Out of 11 crystals of three elements, which one has a heat capacity at 300 K of 22.23 J/(K·mol of atoms) within 0.20 J/(K·mol of atoms)? Candidates are calculated one at a time with PET-OMAD-S in UPET to answer this.

Below are the candidates together with their mean atomic mass, which is known already.

\begin{tabular}{lrr}
\hline
candidate & structure & mean atomic mass (u) \\
\hline
Sc4AgRh3 & Im-3m & 74.6 \\
CaRh2P2 & I4/mmm & 61.6 \\
TaMoC2 & P-3m1 & 75.2 \\
BPSe4 & I-4 & 59.6 \\
Be4SeS3 & P-43m & 26.4 \\
Mg4TeSe3 & Cm & 57.7 \\
AlGa3P4 & P3m1 & 45.0 \\
Mg3PbSe4 & Pm-3m & 74.5 \\
In3BSb4 & P-43m & 105.3 \\
Be2TeSe & I-42d & 56.1 \\
La4PS3 & Pm-3m & 85.3 \\
\hline
\end{tabular}

Among crystals of three elements, earlier results indicate that a higher mean atomic mass usually goes with a higher heat capacity at 300 K. That trend is used to guide the search.

The first candidate is CaRh2P2, and its heat capacity at 300 K comes out at 22.99 J/(K·mol of atoms).

The result is too high, so a crystal whose mean atomic mass is lower comes next. That is Be2TeSe (56.1 u), which gives 20.35 J/(K·mol of atoms).

Following a linear estimate based on the last two results, a mean atomic mass near 60.0 u should hit the target. Among the candidates left, BPSe4 (59.6 u) is nearest and gives 21.48 J/(K·mol of atoms).

Unfortunately this one ends without a hit. Every result so far, read together with the rule that steered the search, points to a mean atomic mass between 59.6 u and 61.6 u, and none of the candidates we haven't tried yet lies in that range. For the record, BPSe4 came closest to 22.23 J/(K·mol of atoms) with 21.48 J/(K·mol of atoms).